### Mean nearest-neighbour distance across crystals of three elements: finding a suitable candidate

Target: a mean nearest-neighbour distance of 2.674 Å, within 0.040 Å. Candidates: 10 crystals of three elements. Method: PBE in GPAW 26.7.0, one crystal per run.

The candidates and their known mean atomic mass are listed below.

```
candidate          mean atomic mass (u)
Mg10GaBi (C2)                        43
MnInNi2 (Heusler)                    72
LaSnPb2 (P4/mmm)                    168
LaAlO3 (P3m1)                        43
Y2SO2 (P-3m1)                        48
SrAg2As2 (I4/mmm)                    91
AlCu7Ag8 (P3m1)                      83
SrGeSn (P-6m2)                       93
Li3SnC2 (Imm2)                       27
Si3Ge4C (P3m1)                       48
```

We rely on a trend seen earlier for crystals of three elements: where the mean atomic mass is higher, the mean nearest-neighbour distance is mostly larger as well. This helps decide which candidate comes next. The calculation for SrGeSn, our first candidate, returns 3.041 Å. Too high. We move to a crystal with a lower mean atomic mass, namely MnInNi2 (72 u), which gives 2.620 Å. According to a straight line through the two most recent results, the target corresponds to a mean atomic mass of about 75 u. The candidate closest to this value is AlCu7Ag8, with 83 u, and it produces 2.695 Å. This crystal meets the target of 2.674 Å within the tolerance, so it is the one we were looking for, found after three runs.